Candidates from a set of 10 crystals of space group C2/m that contain oxygen are calculated one at a time with LDA in SIESTA, until one shows a band gap of 4.70 eV within 0.20 eV. The table collects the mean atomic mass of the candidates, which we know before starting.

| candidate | mean atomic mass (u) |
|---|---|
| CoHgPd2O4 | 67 |
| LiScZr2O6 | 33 |
| VO2 | 28 |
| MgSiO3 | 20 |
| Sc2Ge2O7 | 32 |
| MgCd6O7 | 58 |
| NbInO4 | 45 |
| ZrO2 | 41 |
| Zn2GeSnO6 | 42 |
| Mg5ZnO6 | 24 |

We rely on earlier results for crystals of space group C2/m that contain oxygen, in which a higher mean atomic mass mostly accompanies a smaller band gap, to select among the candidates.

The search begins with VO2, which yields 0.00 eV. Being below the target, this points to a crystal with a lower mean atomic mass, and MgSiO3, at 20 u, yields 4.64 eV. This crystal is the one sought, and the search ends.